Searching crystals of space group R-3m for a target maximum zone-centre phonon frequency without LO shift

Among 9 crystals of space group R-3m, we look for a maximum zone-centre phonon frequency without LO shift of 377 cm⁻¹ within 20 cm⁻¹. Candidates are run one after another with GFN1-xTB in tblite. The table below lists the mean atomic mass of each candidate, which is already known.

```
candidate	mean atomic mass (u)
Ag2ICl	94.5
ZrSi5N8	24.6
ZnPb6Se7	133.0
HfSi5N8	30.8
Cu2ICl	72.4
CuAg3I4	111.8
CuAg3Br4	88.3
CuAg3Cl4	66.1
Si3Sn2	64.3
```

Guiding the search is a trend seen earlier in crystals of space group R-3m, whose members with a higher mean atomic mass mostly show a lower maximum zone-centre phonon frequency without LO shift.

For CuAg3I4, the first candidate, the result is 130 cm⁻¹. Below target, so we choose a lower mean atomic mass. Cu2ICl (72.4 u) gives 192 cm⁻¹. With the result too low, we turn to HfSi5N8, which has a lower mean atomic mass (30.8 u). Result: 759 cm⁻¹. The linear estimate from the last two results is a mean atomic mass of about 58.8 u. Si3Sn2, with 64.3 u, is nearest among those left and gives 380 cm⁻¹. This crystal is the one sought, so the search ends after four runs.